Among 11 crystals of three elements, the search looks for a formation energy of −1.226 eV/atom, within 0.070 eV/atom. Each candidate receives its own calculation with PBE+D3 in SIESTA. Earlier calculations provide the volume per atom of every candidate. The table shows these values.

```
candidate,volume per atom (Å³)
HgZnTe2 (P3m1),32.258
GaInS2 (R3m),24.365
BiSbTe3 (C2/m),34.190
Mg3Zn4O7 (R3m),12.197
BiSbTe3 (R3m),34.198
SbSeI (Pnma),32.607
LiBiO3 (R-3c),12.582
Mg4TeSe3 (P-43m),28.071
MgAl2O4 (spinel),9.720
Al5SbAs4 (Cm),24.609
Hg4Te3Se (P-43m),33.789
```

The search relies on a trend from earlier results for crystals of three elements: where the volume per atom is larger, the formation energy is mostly higher as well.

Al5SbAs4 comes first and gives −0.418 eV/atom.

The result exceeds the target. The search moves to a smaller volume per atom and takes LiBiO3 (12.582 Å³), which gives −1.185 eV/atom.

This crystal is the one the search looks for, so the search stops here.